We ask which of 12 crystals that contain ruthenium has a basal-plane Drude plasma energy of 4.7 eV, within 0.2 eV. The basal-plane Drude plasma energy is calculated with r2SCAN in the unnamed plane-wave code, one candidate at a time. Earlier calculations give the Fermi velocity of each candidate, as listed in the following table.

| candidate | mean Fermi velocity (×10⁵ m/s) |
|---|---|
| Nb2CuRu (I4/mmm) | 4.621 |
| Cu2Ru (I4/mmm) | 4.403 |
| TiTaAlRu (P4mm) | 2.625 |
| CuPtIrRu (P3m1) | 4.244 |
| Ta2AlRu (I4/mmm) | 4.059 |
| Ta2CuRu (P4mm) | 4.232 |
| IrRu (P4/mmm) | 7.128 |
| PtRu2 (CdI2 type) | 5.433 |
| Al2CoRu (P4/mmm) | 4.649 |
| TiTaRhRu (P4mm) | 3.850 |
| AgRu (R-3m) | 3.748 |
| RhRu (R-3m) | 6.387 |

The choice of candidates is guided by earlier results for crystals that contain ruthenium, in which a higher Fermi velocity usually came with a higher basal-plane Drude plasma energy. We begin with Ta2AlRu, for which the calculation gives 5.7 eV. Being above the target, this result leads us to AgRu, which has a lower Fermi velocity of 3.748 ×10⁵ m/s. The calculation returns 7.9 eV. The result for AgRu moved away from the target, against the rule of thumb, so the Fermi velocity is evidently not all that matters. The search continues. As the value is too high, the next candidate should have a lower Fermi velocity. For TiTaAlRu, with 2.625 ×10⁵ m/s, the calculation gives 4.7 eV. The search thus ends with this crystal, which matches the target of 4.7 eV within the tolerance. In total it took three runs.